The question here concerns NiPdPt2Si4 (Pm): for what biaxial strain in the (100) plane is its mean nearest-neighbour distance equal to 2.3643 Å, within 0.0010 Å? I address it with PBEsol, as implemented in the unnamed code. The available data are limited to the settings -2, -1, 0, +1 and +2 %.

At 0 %, the starting point, the result is 2.3730 Å. The value so far is too high. Since stretching a crystal usually moves its atoms apart, I move to −2 %, which gives 2.3569 Å.

The straight line through the previous two results meets the target near −1.1 %. I chose −1 % as the closest setting and obtained 2.3647 Å. This meets the target of 2.3643 Å within the tolerance, which concludes the search.